# Searching crystals that contain hafnium for a target formation energy

The question is which of 10 crystals that contain hafnium has a formation energy of -1.377 eV/atom, within 0.100 eV/atom. I calculated candidates one at a time using HSE06 in the unnamed code. Earlier calculations already give the mean nearest-neighbour distance for all candidates. Here they are:

```
candidate  structure  mean nearest-neighbour distance (Å)
MgHfF6           R-3                                 1.99
HfTi2C3         Immm                                 2.18
Hf6Ta         I4/mmm                                 3.12
Hf4CN2        I4/mmm                                 2.24
HfZn3Al3        R-3m                                 2.80
HfTiZn2O6         R3                                 1.96
HfTi2MoN4       Pmm2                                 2.13
Hf4C3O          Cmmm                                 2.28
Hf3TiN4       P4/mmm                                 2.19
HfTaNbC3        Imm2                                 2.24
```

For crystals that contain hafnium, earlier results point to a pattern: a larger mean nearest-neighbour distance usually comes with a higher formation energy. That is what I went by here.

First candidate: HfTaNbC3, with -0.853 eV/atom.

Above the target, so I went to a smaller mean nearest-neighbour distance. HfTi2MoN4 (2.13 Å) gives -1.369 eV/atom.

This crystal fits the target within the tolerance, and I stopped the search after two runs.